### Controlling the maximum zone-centre phonon frequency without LO shift of Bi2Te2Se (R-3m) with the biaxial strain in the (0001) plane: a worked exercise

The task is to find the biaxial strain in the (0001) plane that brings the maximum zone-centre phonon frequency without LO shift of Bi2Te2Se (R-3m) to 163.73 cm⁻¹, within 0.80 cm⁻¹. Each run is a calculation with LDA in SIESTA 5.4.2. Only the settings -4.5, -3, -1.5 and 0 % are available for the calculations.

The first run is at -4.5 %. It gives 165.41 cm⁻¹. The first setting lies at the end of the range. Its value is too high. So the search continues on the one side that is left, with -3 %. This gives 161.30 cm⁻¹. Look at the neighbouring settings -4.5 % and -3 %. Their results bracket 163.73 cm⁻¹. Both miss the tolerance. The best available choice is -4.5 %, at 165.41 cm⁻¹. Interpolating linearly gives an estimate of about -3.9 %.